Tuning the Grüneisen parameter of PbF2 (fluorite) by pressure

To establish the pressure at which the Grüneisen parameter of PbF2 (fluorite) equaled 1.143 to within 0.050, a series of PET-OMAD-S calculations was run in UPET. Only the settings 5, 10, 15 and 20 GPa were available for the calculations.

The starting point was 15 GPa, with a result of 1.473.

The result exceeded the target. Since one run could not indicate the direction, a further run followed at 20 GPa, which gave 1.152.

The target of 1.143 was thus met within the tolerance, and no further runs were made.